## Which of the films with (11-20) faces that contain arsenic has the electron affinity we want

Out of 9 films with (11-20) faces that contain arsenic, we look for one with an electron affinity of 3.358 eV, within 0.010 eV, and compute the electron affinity one candidate at a time with PBE0@PBE in GPAW. We take the crystal structures as relaxed beforehand with PBEsol, and compute everything here on top of them. From earlier calculations we already have the band gap of each candidate, and we put them in a table.

| candidate | crystal structure | film | band gap (eV) |
|---|---|---|---|
| AlGa2AsP2(11-20) | P3m1 | 7.8 Å | 2.489 |
| AlAs(11-20) | wurtzite | 10.0 Å | 2.852 |
| AlBAs2(11-20) | R3m | 3.7 Å | 2.901 |
| Al2SbAs(11-20) | P3m1 | 8.4 Å | 2.510 |
| AlTlAsP(11-20) | P3m1 | 4.1 Å | 3.114 |
| AlInAs2(11-20) | R3m | 8.3 Å | 2.430 |
| In2AsP(11-20) | R3m | 4.2 Å | 2.949 |
| AlGaSbAs(11-20) | R3m | 8.3 Å | 1.987 |
| Al2GaAs3(11-20) | P3m1 | 6.0 Å | 1.508 |

For films with (11-20) faces that contain arsenic, earlier results tell us something useful: when the band gap is larger, the electron affinity is mostly smaller. So we let the band gap steer the search.

First up is AlGa2AsP2(11-20). It comes out at 3.640 eV.

Too high. We move to a larger band gap and take AlAs(11-20), whose band gap is 2.852 eV. It gives 3.369 eV.

The linear estimate from our last two results points to a band gap of about 2.867 eV. We take AlBAs2(11-20), nearest at 2.901 eV, and get 3.352 eV.

Here we find it: this is the crystal we are after.